The question is which share of W replaced by Al brings the mean nearest-neighbour distance of WMo (P2/m) to 2.6423 Å, within 0.0040 Å. It is answered by PBEsol calculations carried out with VASP 6.6.1. Runs are available at 0, 33.3, 66.7 and 100 % and at no intermediate or further settings.

At 33.3 %, the first calculation gives 2.6835 Å. The result is too high. A second run at 100 % is needed to see the direction of the change and gives 2.6449 Å. The target is reached at 100 %, where the value is 2.6449 Å.